On the biaxial strain in the (001) plane required for a given density of states near the Fermi level of CoSe (P4/nmm)

For CoSe (P4/nmm), the biaxial strain in the (001) plane is sought at which the density of states near the Fermi level equals 1.23 states/eV per atom within a tolerance of 0.01 states/eV per atom. The calculations are done with LDA (VWN) in FLEUR MaX-R8.1. All calculations use crystal structures that had previously been relaxed with PBE+D3(BJ). Calculations can be carried out only at the following settings: -2, -1, 0, +1 and +2 %.

At 0 %, the first calculation yields 1.16 states/eV per atom. The value is too low, and with only one run the direction is undetermined. The second run, at −2 %, gives 1.02 states/eV per atom.

A linear estimate from the last two results places the target at about +1.0 %. The closest setting available, +1 %, gives 1.21 states/eV per atom. The last step went in the right direction but not far enough, so the next run is made further on, at +2 %. It gives 1.23 states/eV per atom. The target is thus met within the tolerance, and the search concludes after four runs.